Which of the crystals of two elements has the wanted shear modulus

Target: a shear modulus of 22.8 GPa, within 4.0 GPa. Candidates: 12 crystals of two elements. Each is calculated in turn with PBEsol+D3(BJ), using SIESTA 5.4.2. Each candidate's mean nearest-neighbour distance, as found in earlier calculations, is given in the table.

```
candidate	structure	mean nearest-neighbour distance (Å)
HgTe	wurtzite	2.80
GaN	wurtzite	1.94
GeC	wurtzite	1.97
MgO	zinc blende	1.98
CdSe	zinc blende	2.60
SrF2	fluorite	2.47
CuCl	rock salt	2.48
MgS	rock salt	2.57
GaP	wurtzite	2.35
GaAs	wurtzite	2.44
SrO	rock salt	2.55
InAs	wurtzite	2.63
```

In earlier results for crystals of two elements, mean nearest-neighbour distances and shear moduli mostly move in opposite directions. A larger mean nearest-neighbour distance thus suggests a lower shear modulus.

1. The search starts with GeC, which gives 147.5 GPa.
2. To lower the result, the next crystal has a larger mean nearest-neighbour distance: HgTe, 2.80 Å, giving 10.6 GPa.
3. Linear estimate from the last two results: mean nearest-neighbour distance about 2.73 Å. The nearest remaining candidate, InAs at 2.63 Å, gives 25.5 GPa.

This matches the target of 22.8 GPa, so this crystal is the one sought. The search ends after three runs.